**Searching crystals of space group I-4m2 that contain lead for a chosen mean nearest-neighbour distance**

Here we have 9 crystals of space group I-4m2 that contain lead. We want one whose mean nearest-neighbour distance is 2.902 Å, give or take 0.030 Å. The runs use PBEsol in SIESTA, one candidate at a time. The mean atomic mass is already known for every candidate. The table lists it.

| candidate | mean atomic mass (u) |
|---|---|
| PbBi2Te4 | 162.22 |
| SnPb | 162.95 |
| Pb5SeS4 | 124.32 |
| SrCu4PbO4 | 61.30 |
| Ge5SnPb4 | 131.07 |
| Sn4Pb | 136.41 |
| ZnPb4Se5 | 128.90 |
| CdPb4Se5 | 133.61 |
| GePb3C2 | 119.71 |

The mean atomic mass helps us here. In earlier results for crystals of space group I-4m2 that contain lead, crystals with a higher mean atomic mass mostly also had a larger mean nearest-neighbour distance.

We start with SnPb. The result is 3.134 Å. The result is too high. A crystal with a lower mean atomic mass should help. We choose Sn4Pb, at 136.41 u, and get 2.868 Å. The value is below the target. Next comes PbBi2Te4, whose mean atomic mass is higher at 162.22 u. The result is 3.118 Å. The search is over, and it found nothing. By the results and the search rule, the mean atomic mass of the wanted crystal should be between 136.41 u and 162.22 u. No untried candidate has a value there. The best result was that of Sn4Pb, which gave 2.868 Å.